The task is to find the strain along [11-20] under uniaxial stress at which AlCuO2 (R-3m) has a basal-plane lattice thermal conductivity at 300 K of 40.44 W/(m K), to within 0.50 W/(m K). The basal-plane lattice thermal conductivity at 300 K is calculated with PET-OMAD-S in UPET 0.3.1. The available settings are -0.75, 0, +0.75 and +1.5 %, and no other values can be run.

A first run is made at +0.75 %, and it gives 41.32 W/(m K). The value lies above the target, but from one run we cannot tell which way to move. A run at -0.75 % gives 46.04 W/(m K). The value moved away from the target. We therefore turn around and calculate at +1.5 %, which gives 38.88 W/(m K). The closest result is the one for +0.75 %, at 41.32 W/(m K), but it is still outside the tolerance. The target of 40.44 W/(m K) lies between the results for the neighbouring settings +0.75 % and +1.5 %, and a straight line between those two results reaches it at about +1.02 %.